The question considered here is which pressure brings the mean nearest-neighbour distance of Ni2CuSn (Amm2) to 2.563 Å, to within 0.001 Å. It is answered by calculations in the unnamed code with PBE. Runs were possible at 0, 1.5, 3, 4.5 and 6 GPa only, and the discussion below is confined to these settings.

As a starting point, the calculation at 0 GPa gives 2.577 Å. At 1.5 GPa, the calculation gives 2.570 Å. This setting was selected because the preceding value was too high and because pressure usually brings the atoms closer together. The straight line defined by the last two results crosses the target at roughly 3.0 GPa. The run at 3 GPa, the nearest setting, gives 2.563 Å. The deviation from the target is within the tolerance. The search is accordingly complete after three runs.